Target: a mean nearest-neighbour distance of 3.0837 Å for Hf (hcp), within 0.0030 Å. Calculations with MACE-MPA-0 in MACE search over thickness of a film with (10-10) faces. Runs can be made at 8.3, 11.1, 13.9 and 16.6 Å and at no other settings.

At 8.3 Å, the result is 3.0225 Å. The first run sat at the edge of the settings and fell short. Only one side is left to try. 11.1 Å comes next and yields 3.0612 Å. The step helped but fell short. A run further on, at 13.9 Å, yields 3.0726 Å. The last step went the right way but not far enough. At 16.6 Å, further on, the result is 3.0833 Å. That meets the target of 3.0837 Å within tolerance. The search stops here, after four runs.